This record asks which of 11 films that contain selenium has an electron affinity of 3.7 eV, to within 0.1 eV. The electron affinity is calculated for one candidate at a time with SCAN in VASP. Structures were taken as relaxed with PBEsol prior to the calculations reported here. Values of band gap from earlier calculations are listed for every candidate below.

```
candidate           crystal structure                     film  band gap (eV)
Ge3TeSeS(010)                      Cm                    7.9 Å            0.9
SnSe(110)                   rock salt                    8.4 Å            0.9
Al5GaSeC3S2(10-10)                  –  10 Å, Ga at the surface            1.7
Zn3Hg2SeS4(010)                  Imm2                    4.0 Å            1.8
OsSbSe(100)                    P2_1/c                   11.7 Å            0.2
GaInSeS(100)                   Pmn2_1                    7.7 Å            1.4
Al6SeC3S2(10-10)                    –  10 Å, Al at the surface            1.9
NaLiSb2Se4(010)                    Cm                    5.7 Å            0.6
Cu2GeSe3(010)                      Cc                   11.8 Å            0.3
ScAl5SeC3S2(10-10)                  –  10 Å, Sc at the surface            1.8
Ga2Cu2Te3Se(110)                    –   8 Å, Se at the surface            1.1
```

For films that contain selenium, earlier results link a larger band gap to a smaller electron affinity in most cases, so candidates were chosen with this in mind.

GaInSeS(100) is calculated first and gives 4.6 eV. Too high. Moving to a larger band gap, the search takes Zn3Hg2SeS4(010), at 1.8 eV, which returns 3.7 eV. This crystal meets the target within the tolerance, and the search finished after two runs.